## Workflow record: uniaxial stress of HfWN2 (P-6m2) controlled by strain along [1-100] under uniaxial stress

The aim was to find the strain along [1-100] under uniaxial stress at which the uniaxial stress of HfWN2 (P-6m2) reached 3.22 GPa, within 0.70 GPa. Calculations with r2SCAN in VASP were used to answer this. Only the settings -3, -1.5, +1.5 and +3 % were available for the runs.

The search began at −1.5 %, which gave −3.91 GPa. At this point the result was too low. It is known that more stretching needs more tensile stress. The search therefore moved to +3 %, which gave 5.72 GPa. Following a straight line through the last two points, the target was expected at about +1.8 %. The next run, at +1.5 %, gave 3.25 GPa. The tolerance was met at this point, and the search ended.